### Adjusting the biaxial strain in the (0001) plane until LuYN2 (P-3m1) has the required volume per atom

Which biaxial strain in the (0001) plane puts the volume per atom of LuYN2 (P-3m1) at 14.442 Å³, within 0.040 Å³? Calculations with PET-MAD-S 1.6 in UPET settle it. Runs are only available at -1.2, 0, +1.2 and +2.4 %.

Starting at 0 %: 13.930 Å³.

Since stretching a crystal usually gives it more volume and the value so far is too low, +1.2 % is the next setting to try. It gives 14.199 Å³.

A linear estimate from the last two runs points to about +2.3 %, so I ran the nearest setting, +2.4 %: 14.469 Å³.

That is within the tolerance, so the search stops here.